Calculations with PET-OMat-S in UPET 0.3.1 were used to determine the biaxial strain in the (001) plane for which Al6CoRhRu4 (P4mm) reaches a volume per atom of 13.48 Å³, within 0.02 Å³. The available runs are restricted to 0, +0.75, +1.5 and +2.25 %, and intermediate settings were not computed.

The first run, at 0 %, gives 13.25 Å³. The value so far is too low, and since stretching a crystal usually gives it more volume, the next run moved to +0.75 %, which gave 13.37 Å³. The last two runs, joined by a straight line, suggest roughly +1.44 %, and the nearest setting we could use, +1.5 %, yields 13.49 Å³. That is close enough to the target, 13.48 Å³, and the search stops here after three runs.